## Adjusting thickness of a film with (11-20) faces to reach a chosen ionisation energy in Zn2SeS (P3m1)

Task: find the thickness of a film with (11-20) faces at which the ionisation energy of Zn2SeS (P3m1) reached 6.66 eV, within 0.01 eV. Calculations were run with HSE06@PBE in GPAW 26.7.0. Geometry: relaxed with LDA prior to the calculations recorded here. We could run the calculations at 3.8, 5.8, 7.7 and 9.6 Å, and at no other settings.

The series began at 3.8 Å, with a result of 6.72 eV. The result of the first run, made at an end of the range of settings, was too high. That left only the settings on one side. 5.8 Å was tried next and gave 6.66 eV. That met the target within the tolerance. The search was closed after two runs.